The aim is a formation energy of -2.304 eV/atom (within 0.080 eV/atom) among 10 crystals that contain niobium. PBE calculations in GPAW treat one candidate at a time.

Previously calculated values of the mean nearest-neighbour distance for all candidates are collected in the table that follows.

```json
[
  {"candidate": "Ba3Nb2CdO9", "structure": "P-3m1", "mean nearest-neighbour distance (Å)": 2.19},
  {"candidate": "Nb2MoSi4Ge2", "structure": "Cm", "mean nearest-neighbour distance (Å)": 2.67},
  {"candidate": "TiNb", "structure": "CsCl type", "mean nearest-neighbour distance (Å)": 2.83},
  {"candidate": "Ta2NbWO8", "structure": "P2/m", "mean nearest-neighbour distance (Å)": 2.02},
  {"candidate": "HfNbGe4", "structure": "F222", "mean nearest-neighbour distance (Å)": 2.69},
  {"candidate": "TiNbB", "structure": "P3m1", "mean nearest-neighbour distance (Å)": 2.23},
  {"candidate": "NbVC", "structure": "P3m1", "mean nearest-neighbour distance (Å)": 2.10},
  {"candidate": "TiNbWN3", "structure": "Imm2", "mean nearest-neighbour distance (Å)": 2.13},
  {"candidate": "Nb2CO", "structure": "P-6m2", "mean nearest-neighbour distance (Å)": 2.25},
  {"candidate": "TaNbGaCo3", "structure": "P-6m2", "mean nearest-neighbour distance (Å)": 2.50}
]
```

Among crystals that contain niobium, a larger mean nearest-neighbour distance has mostly gone with a higher formation energy in earlier results. The choice of candidates follows this trend. First in line is Nb2MoSi4Ge2, with a formation energy of -0.376 eV/atom. Next is NbVC, whose mean nearest-neighbour distance of 2.10 Å is smaller. Its result is -0.477 eV/atom. A smaller mean nearest-neighbour distance is needed, and Ta2NbWO8 (2.02 Å) is calculated next, returning -2.357 eV/atom. With this, the crystal sought is found after three runs.